# Crystals of space group Pm-3m that contain sulfur: search for a crystal with the required longitudinal speed of sound

This record covers a search among 10 crystals of space group Pm-3m that contain sulfur for a longitudinal speed of sound of 4.619 km/s within 0.060 km/s. The longitudinal speed of sound of each candidate was calculated individually, using PET-OMat-S in UPET.

The mean atomic mass was known for each candidate in advance:

| candidate | mean atomic mass (u) |
|---|---|
| Na8SeS3 | 29.9 |
| K3SF | 33.7 |
| La3LuS4 | 90.0 |
| K8SeS3 | 40.7 |
| Li8SeS3 | 19.2 |
| Li8Se3S | 27.0 |
| Ge4SeS3 | 58.2 |
| Al4Te3S | 65.3 |
| Sn3PbS4 | 86.4 |
| Al4TeS3 | 41.5 |

The choice was guided by earlier results for crystals of space group Pm-3m that contain sulfur, among which a higher mean atomic mass mostly went with a lower longitudinal speed of sound.

The first candidate was Al4TeS3, with a longitudinal speed of sound of 5.515 km/s.

Too high. The next candidate, Al4Te3S, had a higher mean atomic mass (65.3 u) and gave 4.181 km/s.

A straight-line estimate through the two latest results pointed to a mean atomic mass near 57.5 u. Among the candidates left, Ge4SeS3 (58.2 u) was closest. Its result was 4.653 km/s.

This crystal matched the requirement, and the search ended after three runs.